Finding the biaxial strain in the (100) plane that gives ZnSiO3 (Imm2) the mean nearest-neighbour distance we want

So, for ZnSiO3 (Imm2): which biaxial strain in the (100) plane brings its mean nearest-neighbour distance to 1.854 Å, to within 0.003 Å? We'll work it out with rigid-ion Morse, using LAMMPS. The runs are limited to -2.4, -1.2, 0, +1.2 and +2.4 %, with nothing in between.

Starting at +1.2 %, we get 1.837 Å. We know that stretching a crystal usually moves its atoms apart. With the current value too low, the sensible next step is +2.4 %, and that gives 1.854 Å. This result meets the target within the tolerance, and with two runs made, we're finished.